# Selection from crystals of space group P3m1 by volume per atom

Calculations with MACE-MPA-0 in MACE 0.3.16 were performed for one candidate at a time, to identify which of 14 crystals of space group P3m1 has a volume per atom of 40.3 Å³ within 0.9 Å³.

Each candidate is listed below with its mean atomic mass, which was available before the search.

```
candidate,mean atomic mass (u)
Si4Ge2PbC3,50
Zn2Cd2TeS3,72
ZrNbCrN3,46
Al3In2BN6,34
Cu5AuI6,106
Al8Sb3P2N3,43
CaTiTeO2,50
ZrHfSnPb3O9,77
InAuSb2,139
Pb4Te2SeS,149
VMoSiC,47
CaZn5CdNi5,64
Zr2HfPb3S9,85
WMoGeC,91
```

The choice of candidates relied on earlier results for crystals of space group P3m1, in which the volume per atom is mostly larger where the mean atomic mass is higher.

The calculation for Al3In2BN6, taken first, yields 11.6 Å³.

The result is too low. The next candidate, Pb4Te2SeS, has a higher mean atomic mass (149 u) and gives 40.2 Å³.

The result matches the target of 40.3 Å³ within the tolerance, so this is the crystal sought.